Among 10 crystals of space group I4/mmm, one with a density of 4.3 g/cm³ within 0.4 g/cm³ is sought. Candidates are calculated one after the other with PBE using CP2K 2026.2.

For all candidates, the mean atomic mass is known in advance and is given below.

| candidate | mean atomic mass (u) |
|---|---|
| W2Ge | 146.77 |
| Hf2Pd | 154.47 |
| CaCo2Ge2 | 60.64 |
| LaNi2P2 | 63.65 |
| Fe2PdPt | 103.30 |
| HfPd2 | 130.44 |
| Ga3Sb2P | 80.61 |
| TiNbSi4 | 42.19 |
| Ta4NbC5 | 87.68 |
| Ca4Sb2O | 59.98 |

In selecting candidates, use is made of the observation, based on earlier results for crystals of space group I4/mmm, that a higher mean atomic mass is mostly associated with a higher density. As the first candidate, CaCo2Ge2 is calculated, yielding a density of 6.1 g/cm³. This value is too high, so a crystal with a lower mean atomic mass is considered next: TiNbSi4, whose mean atomic mass is 42.19 u. It gives 4.2 g/cm³. The deviation from the target lies within the tolerance. This crystal is accordingly the one sought, found after two runs.